Here the question is which of 12 crystals of space group P2 gives a maximum zone-centre phonon frequency without LO shift of 1033.05 cm⁻¹. A deviation of 20.00 cm⁻¹ is allowed. The maximum zone-centre phonon frequency without LO shift is calculated candidate by candidate, using SevenNet-0 in SevenNet 0.13.0. Each candidate's mean nearest-neighbour distance comes from an earlier calculation. The table gathers these values.

```
candidate,mean nearest-neighbour distance (Å)
GeCO4,1.49
SiCO4,1.45
TiSiO4,1.70
ZrSiGeO6,1.71
InCuW2O8,1.93
WSiGeO6,1.70
SiSn2PbO8,1.93
LuScTa2O8,1.98
CdW2SnO8,1.96
ScCuW2O8,1.93
CdCuW2O8,1.92
SiGeSnS6,2.20
```

Among crystals of space group P2, a larger mean nearest-neighbour distance mostly goes with a lower maximum zone-centre phonon frequency without LO shift. Earlier results show this. We use it to pick the next candidate.

1. Start with SiCO4. The calculation gives 1219.93 cm⁻¹.
2. The result is above the target. A crystal with a larger mean nearest-neighbour distance is needed. TiSiO4 has a mean nearest-neighbour distance of 1.70 Å, and it gives 1128.39 cm⁻¹.
3. A linear estimate from the last two results gives a mean nearest-neighbour distance of about 1.96 Å. CdW2SnO8 is nearest among those left. Its mean nearest-neighbour distance is 1.96 Å, and it gives 806.52 cm⁻¹.
4. Draw a straight line through the last two results. It reaches the target near a mean nearest-neighbour distance of 1.78 Å. The closest remaining candidate is ZrSiGeO6, with 1.71 Å. Its result is 1052.69 cm⁻¹.

The search ends here. This crystal is the one sought.